A search was undertaken among 9 crystals with the antifluorite structure for a Fermi velocity of 2.3 ×10⁵ m/s, within 0.3 ×10⁵ m/s. Candidates are treated individually, with WC in SIESTA 5.4.2. The table below records the mean nearest-neighbour distance of the candidates, taken from earlier calculations.

```
candidate,mean nearest-neighbour distance (Å)
Cu2Ru,2.4477
Ti2Co,2.4805
Zn2Pb,2.8297
Al2Pt,2.5738
Zn2Si,2.5208
In2Au,2.8499
Al2Au,2.6180
Zn2Sn,2.7425
Zn2Ge,2.5739
```

The choice among the candidates draws on earlier results for crystals with the antifluorite structure, in which those with a larger mean nearest-neighbour distance mostly also have a higher Fermi velocity.

The first candidate is Zn2Pb, whose Fermi velocity comes out as 10.8 ×10⁵ m/s. As the value is too high, the search moved to a smaller mean nearest-neighbour distance, taking Zn2Si (2.5208 Å). The outcome was 10.4 ×10⁵ m/s. The last result is too high, so a crystal with a smaller mean nearest-neighbour distance was taken next: Cu2Ru, with a mean nearest-neighbour distance of 2.4477 Å. It gave 2.4 ×10⁵ m/s. This crystal is therefore the one sought, and the search is concluded after three runs.